## Tuning the lattice parameter a of CaCl2 (rutile) by pressure

This section reports on a search for the pressure at which CaCl2 (rutile) attains a lattice parameter a of 6.244 Å, with a tolerance of 0.010 Å. All runs use r2SCAN in VASP. Only the settings 0, 1.5, 3 and 6 GPa are open to calculation in the present work.

The initial run was made at 1.5 GPa and produced 6.317 Å.

The value obtained so far is too high. Since pressure usually shortens the lattice parameters, the next run was made at 6 GPa, which gives 6.123 Å.

A linear estimate from the last two results places the target at about 3.2 GPa. The run was made at 3 GPa, the closest setting available, and yielded 6.243 Å.

The search is therefore complete, having required three runs in total.